Mean nearest-neighbour distance screening of crystals of four elements against a target value

The aim is to find which of 12 crystals of four elements has a mean nearest-neighbour distance of 2.075 Å, to within 0.030 Å. The mean nearest-neighbour distance is calculated for one candidate at a time with LDA in Quantum ESPRESSO. Each candidate's mean atomic mass is known beforehand and is given in the table below.

```
candidate    structure  mean atomic mass (u)
Cu2HgSiS4        I-42m                 60.50
Al2GaCu3O6        C2/m                 34.19
Ba2TiSi2O8        P4bm                 38.98
Cu3Ag2AuSn2         Pm                105.10
ScAlGaN3          P3m1                 30.61
BaZrAl2O6       P4/mmm                 37.85
Fe2Co2NiPd          Cm                 65.78
TiRuCN          P4/mmm                 43.74
Zr3Al3Cu2Pd      P-62m                 65.35
HfVCN              R3m                 63.86
Cs2CdSe2O6        R-3m                 57.47
RbFeMo2O8        P-3m1                 38.43
```

Among crystals of four elements, a higher mean atomic mass has mostly gone with a larger mean nearest-neighbour distance in earlier results. This trend is used to choose which candidate to try.

1. First to be calculated is Cu2HgSiS4, with a mean nearest-neighbour distance of 2.215 Å.
2. The result lies above the target. The next choice, TiRuCN, has a lower mean atomic mass of 43.74 u and gives 2.052 Å.

With this the search is complete after two runs: this is the crystal required.